# Adjusting strain along [111] under uniaxial stress to reach a chosen volume per atom in BaSe (rock salt)

Question: at which strain along [111] under uniaxial stress does the volume per atom of BaSe (rock salt) reach 37.098 Å³, within 0.020 Å³? Calculations with PET-OMat-S in UPET 0.3.1 are used to find out. Runs can be done only at -3, -2, -1 and 0 %.

Run 1, at 0 %, yields 37.384 Å³. So far the value is too high. Known from physics: stretching a crystal usually gives it more volume. Next run uses −1 % and gives 37.242 Å³. Drawing a straight line through the two latest results points to roughly −2.0 %. At −2 %, the nearest setting, the value is 37.102 Å³. This meets the target of 37.098 Å³. Search ends.

Each run from the steps above appears here in sequence.

```
strain (%)  volume per atom (Å³)
0                         37.384
−1                        37.242
−2                        37.102
```